# Finding a crystal with a set effective hole mass among crystals of three elements

Goal: find, among 13 crystals of three elements, a crystal whose effective hole mass is 0.31 mₑ give or take 0.03 mₑ. Method: r2SCAN+rVV10, code: VASP, one crystal per run. The following table collects the band gap of the candidates from earlier calculations.

```
candidate,band gap (eV)
MgPbS2 (R3m),1.44
Sn8Te5S3 (Cm),0.63
SnPS3 (Pc),2.14
B3PN2 (Cmcm),1.08
MgGe5O6 (Pmm2),0.73
In2Ge2S5 (P-3m1),0.53
NiPSe3 (R-3),1.23
Ag2ClF (P4/mmm),0.56
PTeI (P3m1),0.91
SrMgTe2 (P4/mmm),0.48
Si2SnO6 (C2),4.03
B4PN3 (Imm2),1.72
Mo4Te3S5 (Cm),0.71
```

For crystals of three elements, earlier results show an effective hole mass that is mostly larger where the band gap is larger. We let this guide which candidate to try.

We start with Si2SnO6, which gives 2.86 mₑ. The result is above the target. We move to a smaller band gap and pick SrMgTe2 (0.48 eV), which gives 0.29 mₑ. The result lies within the tolerance, so this crystal is the one we wanted.